# Pressure of CdS (zinc blende) as a function of volume per atom

At which volume per atom does the pressure of CdS (zinc blende) reach 0.6 GPa, within 0.2 GPa? We answer this with RPBE calculations in the unnamed plane-wave code. The accessible settings are restricted to 24.808, 25.489, 26.817, 27.097, 27.388, 28.529 and 30.241 Å³.

The run at 24.808 Å³ returns 5.1 GPa.

Because a smaller volume means a higher pressure, a value that is too high points to 25.489 Å³. It gives 3.3 GPa.

Linear estimation puts the target at about 26.51 Å³. The nearest setting available is 26.817 Å³, giving 0.5 GPa.

This meets the target of 0.6 GPa within tolerance, ending the search after three runs.

Below, each run is listed in the order in which it was made.

```
volume per atom (Å³)	pressure (GPa)
24.808	5.1
25.489	3.3
26.817	0.5
```